We want to know at which pressure the lattice parameter a of LiH3CO3 (Pna2_1) comes to 9.85 Å, give or take 0.01 Å. The calculations were done with PBE+D3(BJ) in the unnamed code. I should say that runs are possible at 0, 1, 2 and 4 GPa and at nothing in between.

The first run, at 0 GPa, gave 9.92 Å. The value so far is too high. Since pressure usually shortens the lattice parameters, the next setting belongs on the side that corrects this, so I tried 1 GPa, which gives 9.85 Å. This result is close enough to 9.85 Å, so no further runs are needed. The search took two runs in total.